Matching a required formation energy within crystals of space group Amm2

There are 12 crystals of space group Amm2 to choose from, and the goal is a formation energy of −2.745 eV/atom within 0.100 eV/atom. Candidates are calculated in turn with SevenNet-l3i5 in SevenNet 0.13.0.

The table lists the mean nearest-neighbour distance for each candidate, as obtained in earlier calculations.

| candidate | mean nearest-neighbour distance (Å) |
|---|---|
| ZrTiS3O | 2.256 |
| ZnCd2HgS4 | 2.471 |
| MnFeNi9Pt | 2.470 |
| TaNbO5 | 1.953 |
| CaHf2PbO6 | 2.132 |
| ZrTiPb2O6 | 2.041 |
| HfTi3S7O | 2.263 |
| NaLaHf2O6 | 2.138 |
| Zr2HfPb3O9 | 2.120 |
| NiPd5Ge3 | 2.479 |
| Ta2NbCo3SiGe2 | 2.455 |
| Co7Ru | 2.484 |

Earlier results for crystals of space group Amm2 show that those with a larger mean nearest-neighbour distance mostly have a higher formation energy. That guides the choice of the next candidate.

1. The search begins with MnFeNi9Pt, which gives −0.077 eV/atom.
2. That is too high, so the next pick has a smaller mean nearest-neighbour distance: ZrTiPb2O6, with 2.041 Å. It gives −2.362 eV/atom.
3. Linearly, the last two results point to a mean nearest-neighbour distance near 1.969 Å. The next candidate is TaNbO5, whose mean nearest-neighbour distance of 1.953 Å is nearest, and it gives −2.677 eV/atom.

That matches the target within the tolerance, so the search stops with this crystal.